Calculations with LDA, run in GPAW, are used to find the biaxial strain in the (0001) plane at which Li2AgAuSn2 (P-6m2) has a strain normal to the plane of 0.4 % to within 0.1 %. Runs can be performed only at -2, -1, +1 and +2 %.

Starting at -2 % gives 0.8 %. +1 % is chosen next because the value is too high and a crystal that is stretched in a plane usually gets thinner across it. It gives -0.6 %. From the last two runs, a linear estimate places the target at roughly -1.1 %. The run at -1 %, the nearest setting, yields 0.4 %. This is within the tolerance, so the search ends.